## Tuning the lattice parameter c of Si2Sn (Cm) through the share of Sn replaced by C

The aim is to find the share of Sn replaced by C at which the lattice parameter c of Si2Sn (Cm) reaches 5.8800 Å, within 0.0600 Å. Calculations with PET-OMAD-S in UPET 0.3.1 are used to answer this. Runs can be performed at 0, 25, 50, 75 and 100 %, and at no settings in between.

We start at 0 %, where the calculation yields 7.1016 Å.

The opening run sat at one end of the available settings, and the value it produced was too high. The remaining candidates all lie on one side, so 25 % comes next. Its result is 6.7516 Å.

The direction was correct, but the step fell short. Continuing to 50 % gives 6.3873 Å.

According to a straight line through the previous two runs, the target lies at about 85 %. At 75 %, the setting closest to this, the calculation gives 6.1224 Å.

A linear estimate from the last two results places the target near 98 %, so the next run is at 100 %, the closest available setting. It yields 5.9049 Å.

That value is close enough to the target of 5.8800 Å, and no further runs are needed.

The runs discussed above are summarized below, listed in the sequence in which they were made.

```
share replaced (%),c (Å)
0,7.1016
25,6.7516
50,6.3873
75,6.1224
100,5.9049
```